This protocol describes a search through 8 crystals of space group P4/mmm for a density of 6.52 g/cm³, within 0.40 g/cm³. The candidates are calculated one by one with ABINIT at the PBE level. The following table gives the known mean atomic mass of the candidates.

```
candidate  mean atomic mass (u)
FePt                        125
TiO                          32
OsTe                        159
TiRh                         75
LiO                          11
ScB                          28
NbRh                         98
TiSe2                        69
```

For crystals of space group P4/mmm, earlier results indicate that the density is mostly higher when the mean atomic mass is higher. The next candidate is chosen with this in mind.

Run 1: ScB, which gives 3.56 g/cm³. We are below the target and go to a higher mean atomic mass: the calculation for TiSe2, with a mean atomic mass of 69 u, yields 5.14 g/cm³. The last two results, on a straight line, point to a mean atomic mass of roughly 105 u. Among those left, NbRh is closest (98 u). Result: 10.26 g/cm³. From a linear estimate through the two most recent results, the target should lie at a mean atomic mass of about 77 u. The next candidate is TiRh, with 75 u, and it gives 8.34 g/cm³. After four runs, the search comes to an end without finding the crystal. With a target of 6.52 g/cm³, the results and the guiding rule narrow the mean atomic mass to the range from 69 u to 75 u. None of the candidates not yet computed lies inside it. The result closest to the target was that of TiSe2, at 5.14 g/cm³.